The task is to determine the pressure at which the lattice parameter a of Ge (Ia-3) reaches 6.811 Å, within 0.006 Å. This is addressed by calculations with PBEsol in VASP. Calculations are available only at the following settings: 0, 1, 2, 3 and 4 GPa.

The starting point is 0 GPa. The result there is 6.934 Å. With the result too high, the next setting is chosen on the side indicated by physics: pressure usually shortens the lattice parameters. The run at 2 GPa returns 6.868 Å. A straight line through the last two runs reaches the target at about 3.7 GPa. The nearest available setting is 4 GPa, which gives 6.809 Å. This meets the tolerance, and the search is complete after three runs.

For reference, the complete set of runs is tabulated below in the sequence in which they were carried out.

| pressure (GPa) | a (Å) |
|---|---|
| 0 | 6.934 |
| 2 | 6.868 |
| 4 | 6.809 |